Exercise: searching crystals that contain sulfur for a wanted volume per atom

Exercise: which of 12 crystals that contain sulfur has a volume per atom of 16.7 Å³, within 0.7 Å³? The volume per atom is calculated with PBE in VASP, one candidate at a time.

We start from the mean atomic mass, which is known for all candidates:

| candidate | mean atomic mass (u) |
|---|---|
| Be2CdS (P6/mmm) | 41 |
| Li7S (R3m) | 10 |
| PbTeS4 (P3m1) | 77 |
| WS2F (P6/mmm) | 67 |
| Be3CdS2 (P6/mmm) | 34 |
| InAsS3 (cubic perovskite) | 57 |
| Bi3Te2S (P31m) | 152 |
| Ti3S2 (R32) | 42 |
| ScSb3S (P4mm) | 88 |
| Sc2SO (P4/mmm) | 34 |
| InBS2 (P6_3/mmc) | 47 |
| AlTlS3 (P3m1) | 66 |

To choose, we look at earlier results for crystals that contain sulfur. There, a larger volume per atom mostly goes with a higher mean atomic mass.

1. For Sc2SO, the first candidate, we get 14.8 Å³.
2. The result lies below the target. So we turn to Ti3S2, which has a higher mean atomic mass of 42 u. Its value is 16.6 Å³.

This matches the target of 16.7 Å³, so this crystal is the answer.